This memo sets out a search for the strain along [11-20] under uniaxial stress giving Cd3HgS4 (P3m1) a mean nearest-neighbour distance of 2.5127 Å within 0.0008 Å, using Stillinger-Weber calculations in LAMMPS. Runs are limited to -2, -1, 0, +1 and +2 %, and no intermediate settings are available.

Starting at 0 %, the value obtained is 2.5275 Å. With the current result too high, the search moves to -1 %, because stretching a crystal usually moves its atoms apart. The new value is 2.5209 Å. On a linear estimate the target lies at roughly -2.2 %, so the next run was at -2 %. It gives 2.5127 Å. That lies within tolerance, and no further runs are needed.

For reference, all runs are tabulated below in chronological order.

```
strain (%)  mean nearest-neighbour distance (Å)
0                                        2.5275
-1                                       2.5209
-2                                       2.5127
```